A survey of crystals of three elements in pursuit of a target Fermi velocity

One at a time, 14 crystals of three elements are examined with LDA in GPAW to find a crystal whose Fermi velocity comes to 6.053 ×10⁵ m/s, within 0.300 ×10⁵ m/s.

For each candidate, the mean nearest-neighbour distance is already known from previous calculations:

| candidate | mean nearest-neighbour distance (Å) |
|---|---|
| LiAg2Sn (Heusler) | 2.80 |
| MgCuBi (half-Heusler) | 2.71 |
| Li2GaPt (F-43m) | 2.57 |
| CuSnO2 (I4mm) | 2.02 |
| NiCu2Hg (P4/mmm) | 2.60 |
| LiIn2Ir (Heusler) | 2.76 |
| MgCuO2 (P-6m2) | 1.99 |
| WBC (P-6m2) | 1.91 |
| CdPbBi2 (P-4m2) | 3.16 |
| CoNiB2 (P4/mmm) | 2.12 |
| TiTaCu2 (Heusler) | 2.62 |
| CeBC (I4mm) | 1.75 |
| MgCuSe2 (P-6m2) | 2.48 |
| InAuSn2 (P-3m1) | 2.84 |

For crystals of three elements, earlier work suggests a general tendency: where the mean nearest-neighbour distance is larger, the Fermi velocity is mostly higher as well. The search makes use of this.

1. For MgCuSe2, the first crystal examined, the result is 3.929 ×10⁵ m/s.
2. The result falls short of the target, and the search turns to a larger mean nearest-neighbour distance. The choice is LiIn2Ir, at 2.76 Å, which yields 9.184 ×10⁵ m/s.
3. Linear estimation gives a mean nearest-neighbour distance of about 2.59 Å for the target. Among the candidates left, NiCu2Hg lies nearest at 2.60 Å, and its result is 6.020 ×10⁵ m/s.

This crystal is therefore the one sought, and the search ends here.